## Effect of biaxial strain in the (010) plane on the band gap of Al5GaN6 (Cm)

Calculations with PBE in Quantum ESPRESSO locate the biaxial strain in the (010) plane that brings the band gap of Al5GaN6 (Cm) to 3.59 eV, within 0.01 eV. The runs are restricted to -1.5, -1, -0.5 and 0 %.

Run one, at -1.5 %, gives 3.65 eV. With the first run at the end of the range already too high, the remaining candidates lie on one side. Of these, -1 % comes next and gives 3.62 eV.

A straight line through the last two runs reaches the target at about -0.50 %, and the nearest available setting, -0.5 %, gives 3.59 eV. This meets the target within the tolerance and concludes the search.